## Exercise: the pressure that gives PbS (rock salt) a chosen Poisson's ratio

At what pressure is the Poisson's ratio of PbS (rock salt) equal to 0.2882, within 0.0020? We answer with PBEsol runs in Quantum ESPRESSO. Runs are possible only at 0, 1, 2 and 3 GPa.

At 3 GPa, the first run gives 0.2918. Result of the first run: too high, at the end of the range. Hence the search continues on the one remaining side, with 1 GPa, which gives 0.2750. Between 1 GPa and 3 GPa the result crosses the target, so the next setting is 2 GPa. It gives 0.2842. The target 0.2882 falls between the results for the adjacent settings 2 GPa and 3 GPa, and neither lies within the tolerance. The closest result is 0.2918, for 3 GPa. A linear estimate gives about 2.5 GPa.

All runs described above appear in the table below, in the sequence in which they were carried out.

| pressure (GPa) | Poisson's ratio |
|---|---|
| 3 | 0.2918 |
| 1 | 0.2750 |
| 2 | 0.2842 |